Task: find the strain along [1-100] under uniaxial stress at which the volume per atom of SiO2 (P6_222) reaches 13.623 Å³ within 0.005 Å³, using r2SCAN+D3(BJ) calculations in VASP. The available settings are -0.75, 0, +0.75 and +1.5 %, and no others.

The run at 0 % comes out at 13.589 Å³. Stretching a crystal usually gives it more volume. With the value too low, the search moves to +1.5 %, which gives 13.659 Å³. A linear estimate puts the target at about +0.73 %, so +0.75 % is next and gives 13.624 Å³. This lies within the tolerance. Done after three runs.